## Determination of the biaxial strain in the (100) plane that sets the in-plane stress of Sn2SeS3 (Cm)

The aim is to find the biaxial strain in the (100) plane at which Sn2SeS3 (Cm) has an in-plane stress of -1.32 GPa, within 0.20 GPa. The in-plane stress is calculated with r2SCAN+D3(BJ) in the unnamed code. The settings at which a run can be performed are -1.5, -0.75, +0.75 and +1.5 %, and no intermediate values are available.

A first calculation at -1.5 % gives -2.46 GPa.

So far the result is too low. It is known that more stretching needs more tensile stress. The next setting is therefore +0.75 %, and it yields 1.11 GPa.

Fitting a straight line to the last two results puts the target near -0.78 %. The run is made at -0.75 %, the nearest available setting, and gives -1.19 GPa.

The result matches -1.32 GPa within the tolerance. The search ends here.